# Matching a target Debye temperature within a set of crystals of space group P-43m that contain phosphorus

Which of 12 crystals of space group P-43m that contain phosphorus has a Debye temperature of 258.0 K, within 10.0 K? Candidates were calculated one after another with PBEsol in VASP.

Already known for all candidates, the mean atomic mass is shown below.

```json
[
  {"candidate": "Al4AsP3", "mean atomic mass (u)": 34},
  {"candidate": "In4AsP3", "mean atomic mass (u)": 78},
  {"candidate": "In4SbP3", "mean atomic mass (u)": 84},
  {"candidate": "B4Sb3P", "mean atomic mass (u)": 55},
  {"candidate": "Li4Mg4AsP3", "mean atomic mass (u)": 24},
  {"candidate": "NaSrIn3P4", "mean atomic mass (u)": 64},
  {"candidate": "Cu3PSe4", "mean atomic mass (u)": 67},
  {"candidate": "AlB3P4", "mean atomic mass (u)": 23},
  {"candidate": "AlIn3P4", "mean atomic mass (u)": 62},
  {"candidate": "Li4Zn4PN3", "mean atomic mass (u)": 30},
  {"candidate": "Al3InP4", "mean atomic mass (u)": 40},
  {"candidate": "In4Sb3P", "mean atomic mass (u)": 107}
]
```

Among crystals of space group P-43m that contain phosphorus, a higher mean atomic mass has mostly gone with a lower Debye temperature in earlier results. The search was guided by this relation.

We began with B4Sb3P, whose Debye temperature comes out as 535.6 K. Next, In4SbP3 was chosen for its higher mean atomic mass of 84 u, since the previous value was too high. It yields 255.6 K. The search among crystals stopped here, with the sought crystal identified after two runs.